**Tuning the transverse strain of MgSiN2 (I-42d) by strain along [001] under uniaxial stress**

At which strain along [001] under uniaxial stress does the transverse strain of MgSiN2 (I-42d) come to 0.397 %? The tolerance is 0.040 %. Runs are done with PBEsol in Quantum ESPRESSO. The choice is limited to -1, -0.5, +0.5 and +1 %. Runs at other settings are not possible.

The first run is at -0.5 %. It gives 0.191 %. A crystal that is stretched in one direction usually shrinks across it. The value so far is too low. So -1 % is tried next. It gives 0.384 %. The target was 0.397 %. This result is within the tolerance. No further runs are needed.